The aim is to find the pressure that gives AlGa3B2N6 (Cm) a lattice parameter c of 6.977 Å, to within 0.005 Å. Runs with PET-OMAD-S in UPET 0.3.1 settle the question. Runs are available only at the following settings: 0, 4, 8 and 12 GPa.

At 0 GPa, the starting point, the result is 7.013 Å. At this point the value is too high. We know that pressure usually shortens the lattice parameters. Following that, the next choice is 4 GPa, and the result is 6.978 Å. That is within the tolerance of the target, so the search ends after two runs in total.